Using SevenNet-0 in SevenNet, we calculate the Young's modulus of 12 crystals of space group I-4 one by one until one reaches 96.8 GPa within 6.0 GPa.

For each candidate, the mean nearest-neighbour distance from earlier calculations is listed below.

| candidate | mean nearest-neighbour distance (Å) |
|---|---|
| HfZn4SiO8 | 1.8510 |
| Zn4SiGeO8 | 1.7932 |
| La2NbVO8 | 1.9332 |
| YTaGe2O8 | 1.8578 |
| YTaSi2O8 | 1.7479 |
| ZnAlGaSe4 | 2.4455 |
| Li2ZnSnS4 | 2.3926 |
| ZnAgPO4 | 1.7409 |
| AlGaCdS4 | 2.3202 |
| Lu2NbVO8 | 1.9050 |
| SiGeSn2O8 | 1.8006 |
| MgAlGaSe4 | 2.4585 |

Earlier results show that for crystals of space group I-4 the mean nearest-neighbour distance and the Young's modulus mostly move in opposite directions: a larger mean nearest-neighbour distance, a lower Young's modulus. The choice follows this rule.

1. Run 1, YTaSi2O8: 217.8 GPa.
2. The result is above the target, so the next candidate has a larger mean nearest-neighbour distance. AlGaCdS4, at 2.3202 Å, gives 48.9 GPa.
3. The result is below the target, so the next candidate has a smaller mean nearest-neighbour distance. La2NbVO8, at 1.9332 Å, gives 92.1 GPa.

With the target, 96.8 GPa, met, this is the crystal sought. The search ends after three runs.